## A target minimum direct gap among crystals of space group Pmmn that contain oxygen

The task is to find which of 8 crystals of space group Pmmn that contain oxygen has a minimum direct gap of 3.550 eV, within 0.080 eV. The minimum direct gap is calculated with r2SCAN in the unnamed plane-wave code, one candidate at a time.

We begin from the formation energy of the candidates, available from earlier calculations and listed below.

\begin{tabular}{lr}
\hline
candidate & formation energy (eV/atom) \\
\hline
CdCo2O4 & -1.3171 \\
MgCo2O4 & -1.7740 \\
ZrHfO4 & -3.7368 \\
V2O5 & -2.4667 \\
Ta2O5 & -3.0749 \\
CaCo2O4 & -1.9516 \\
HfTiO4 & -3.4351 \\
Nb2O5 & -2.8810 \\
\hline
\end{tabular}

Earlier results for crystals of space group Pmmn that contain oxygen show that those with a higher formation energy mostly have a smaller minimum direct gap. This guides the choice of the next candidate.

The first candidate is V2O5, whose minimum direct gap comes out as 2.466 eV.

The value falls short, so we pick Ta2O5, whose formation energy is lower at -3.0749 eV/atom. It yields 3.513 eV.

This crystal satisfies the search, which ends here after two runs.